The strain along [001] under uniaxial stress required for the volume per atom of MnReS4 (P-1) to reach 17.43 Å³, within a tolerance of 0.01 Å³, is located by a series of MACE-MPA-0+D3(BJ) runs in MACE. Runs could be performed at -2.25, -1.5, -0.75 and 0 % only.

The first run, at 0 %, gives 17.51 Å³. The value obtained so far was too high. Since stretching a crystal usually gives it more volume, the search was moved to -1.5 %, where 17.39 Å³ was obtained. A straight line through the last two runs reaches the target at about -1.00 %. The nearest available setting, -0.75 %, gives 17.45 Å³. No setting meets the tolerance. The neighbouring settings -1.5 % and -0.75 % give results either side of the target of 17.43 Å³, but neither lies close enough. The nearer is -0.75 %, with 17.45 Å³, and a straight line between the two results reaches 17.43 Å³ at about -1.00 %.